The aim was a mean nearest-neighbour distance of 2.1669 Å for MgSn5O6 (P4mm), to within 0.0020 Å, by adjusting the pressure. The calculations used PBE+D3(BJ) in VASP 6.6.1. No settings other than 0, 2, 4, 6 and 8 GPa can be used for the runs.

At 0 GPa, the calculation gives 2.1769 Å.

Because pressure usually brings the atoms closer together, and the current value is too high, the appropriate next step is 2 GPa. The run there gives 2.1673 Å.

With the result inside the tolerance, the search stops at this point.